We search 14 films that contain germanium for a crystal with an electron affinity of 3.496 eV, accepting deviations up to 0.100 eV. Each candidate is calculated separately with LDA in CP2K 2026.2. The geometries entering the calculations had been obtained earlier by relaxation with r2SCAN.

Earlier calculations provide the band gap for every candidate, and these values are collected in the table below.

| candidate | crystal structure | film | band gap (eV) |
|---|---|---|---|
| Ge3Sn(10-10) | P-3m1 | 14.4 Å, H-capped | 0.2 |
| GeC5(11-20) | P3m1 | 8.3 Å | 0.5 |
| Si2Ge2Br(0001) | – | 13 Å, H-capped, Br at the surface | 0.4 |
| TiGeO4(100) | I-4m2 | 5.6 Å | 2.1 |
| GeO2(001) | rutile | 7.2 Å | 0.4 |
| GeSiC2(100) | P-4m2 | 11.0 Å, H-capped | 1.9 |
| SiGe(001) | C2/c | 7.2 Å, H-capped | 1.0 |
| GeSn5C4(11-20) | R3m | 3.7 Å | 0.8 |
| ZnGeN2(11-20) | R3m | 8.0 Å | 0.4 |
| Si2Ge2H(0001) | – | 13 Å, H-capped, H at the surface | 0.7 |
| Mg2Ge(111) | antifluorite | 7.4 Å | 0.7 |
| Si2Ge2Cl(0001) | – | 13 Å, H-capped, Cl at the surface | 0.5 |
| SiGe2(100) | Imma | 5.9 Å, H-capped | 1.6 |
| Si3GeSn2(100) | Imm2 | 4.1 Å, H-capped | 1.3 |

Earlier results for films that contain germanium show that those with a larger band gap mostly have a smaller electron affinity, and this guides the choice of the next candidate.

We begin with SiGe2(100), and the calculation gives 2.881 eV. Because the last result is too low, we move to Si3GeSn2(100), whose band gap of 1.3 eV is smaller. The calculation yields 3.507 eV. This lies within the tolerance around the target of 3.496 eV, so this crystal is the one sought, found after two runs.